# Zr3VN4 (Pm-3m): setting the density by biaxial strain in the (001) plane

We look for the biaxial strain in the (001) plane that brings the density of Zr3VN4 (Pm-3m) to 6.80 g/cm³ (tolerance 0.01 g/cm³), calculating with SevenNet-l3i5 in SevenNet. Runs are only possible at the settings -0.5, 0, +0.5 and +1 %.

At 0 %, the calculation gives 6.75 g/cm³.

Stretching a crystal usually lowers its density. With the value so far too low, the search continues at −0.5 %, which yields 6.80 g/cm³.

This is within the tolerance, so the search ends.